### The volume per atom across crystals of space group P3m1: locating a target value

We search 12 crystals of space group P3m1 for one with a volume per atom of 23.7 Å³ within 0.7 Å³, calculating volume per atom with r2SCAN+rVV10 in the unnamed code for one candidate at a time. Known values of mean atomic mass for all candidates are as follows.

| candidate | mean atomic mass (u) |
|---|---|
| BiAsTe2 | 135 |
| Zr2SeS3 | 60 |
| GeSn2C5 | 46 |
| Zn5CdS6 | 53 |
| VW3Te4Se4 | 119 |
| YGaP2 | 55 |
| Ga8Te2Se3S3 | 72 |
| In3As2P | 88 |
| BiSbTe2 | 146 |
| GaIn3N4 | 59 |
| YAlInN3 | 45 |
| BiPTe2 | 124 |

For crystals of space group P3m1, a larger volume per atom is mostly found together with a higher mean atomic mass, according to earlier results. Candidates are chosen accordingly.

Starting with GeSn2C5, the volume per atom is 12.6 Å³. The value falls short of the target. VW3Te4Se4, whose mean atomic mass is higher at 119 u, is calculated next. It gives 23.1 Å³. This crystal meets the criterion. The search ends after two runs.